The aim is to find the biaxial strain in the (10-10) plane at which the strain normal to the plane of HfMoN2 (P-3m1) equals 1.2 %, within a tolerance of 0.1 %. The calculations use PBE in the unnamed code. The set of settings at which calculations were possible is limited to -1.6, -0.8, +0.8 and +1.6 %.

The starting point is −0.8 %, for which the calculation returns 0.6 %. The value obtained so far is too low. Since a crystal that is stretched in a plane usually gets thinner across it, the next run uses −1.6 %, which gives 1.2 %. The result is therefore within the tolerance, and the search concludes.